A chosen work function sought among films with (100) faces

Calculations with PBE in GPAW, one candidate at a time, look for a work function of 4.75 eV within 0.04 eV among 11 films with (100) faces. Below are the mean nearest-neighbour distances of all candidates, as calculated earlier.

```
candidate,crystal structure,film,mean nearest-neighbour distance (Å)
Li2Mg(100),Cmcm,7.3 Å,2.82
ZrNiSi2(100),Pmn2_1,7.7 Å,2.43
FeCoB2(100),Pmn2_1,6.0 Å,1.93
PtSi(100),Pnma,5.7 Å,2.39
VAs(100),Pnma,11.7 Å,2.47
Nb3Ga2(100),P4/mbm,3.5 Å,2.71
Cu2AgAuSn2(100),I4mm,8.4 Å,2.67
FeCoN(100),Pmn2_1,5.6 Å,1.84
In2BiSb(100),–,"10 Å, Sb at the surface",3.09
Ga3Co(100),P4_2/mnm,9.4 Å,2.38
NbVAsP(100),Imm2,10.0 Å,2.44
```

The search is guided by earlier results for films with (100) faces: where the mean nearest-neighbour distance is larger, the work function is mostly smaller. Starting with PtSi(100): work function 5.07 eV. The result is too high, which points to a larger mean nearest-neighbour distance. The next candidate is therefore Cu2AgAuSn2(100), with a mean nearest-neighbour distance of 2.67 Å, and it gives 4.33 eV. The last two results, joined linearly, point to a mean nearest-neighbour distance of about 2.51 Å. Of those left, VAs(100) is closest (2.47 Å). Result 4.74 eV. Close enough to 4.75 eV, so this is the crystal sought.